# MgZnO2 (P4/mmm): choosing the biaxial strain in the (001) plane to obtain a given band gap

Calculations with FLEUR MaX-R8.1, using LDA, are employed to determine the biaxial strain in the (001) plane at which the band gap of MgZnO2 (P4/mmm) equals 1.42 eV to within 0.01 eV. Before these calculations, the structures were relaxed using PBEsol. Calculations are, however, available only at -0.75, 0, +0.75 and +1.5 %, so the answer must be drawn from these settings alone.

The first run, at 0 %, gives 1.59 eV. The value exceeds the target. Since one run alone does not reveal the direction of change, a further calculation is performed at -0.75 %, yielding 1.69 eV. On a linear estimate, the target should be met at approximately +1.28 %. The closest setting on offer is +1.5 %, and there the result is 1.42 eV. This agrees with the target of 1.42 eV to within the tolerance, and the search ends after three runs.